The question addressed here is which strain along [001] under uniaxial stress gives ScPt3 (Cu3Au type) a mean nearest-neighbour distance of 2.768 Å, with a tolerance of 0.002 Å. The answer is obtained from PBEsol calculations in the unnamed code. Calculations are available only at the following settings: 0, +1.5, +3 and +4.5 %.

At 0 %, the starting point, the calculation returns 2.795 Å. At the extreme setting used first, the computed value is too high. The remaining settings lie on a single side, and +3 % is taken next. It gives 2.768 Å. This is sufficiently close to 2.768 Å, and the search concludes at this point.